### Tuning the density of Si (Ia-3) by biaxial strain in the (001) plane

At which biaxial strain in the (001) plane does the density of Si (Ia-3) come to 2.640 g/cm³, within 0.004 g/cm³? The question is addressed by calculations with WC, carried out in GPAW. Calculations are available only at -2.4, -1.6, -0.8 and 0 %, so the question can be answered only for these settings.

For the first run, at 0 %, the value obtained is 2.581 g/cm³. As the result is too low and stretching a crystal usually lowers its density, the search moves to -0.8 %. That run gives 2.610 g/cm³. Drawing a straight line through the two most recent results puts the target near -1.63 %. The closest setting that can be used, -1.6 %, yields 2.639 g/cm³. That value is acceptable, and the search is complete.